The task is to find the biaxial strain in the (11-20) plane at which SiGe2Pb (P3m1) has a density of 5.82 g/cm³, give or take 0.01 g/cm³. We use PBE in CP2K and try one setting after another. Only -3, -2, -1 and 0 % are available as settings for the runs, and any answer must be chosen from among them.

At 0 %, the starting point of the search, the result is 5.74 g/cm³.

Since the result so far is too low and since stretching a crystal usually lowers its density, the sensible next step is −1 %. Running it gives 5.82 g/cm³. The result lies within the tolerance, which means the search is finished. Reaching 5.82 g/cm³ took two runs.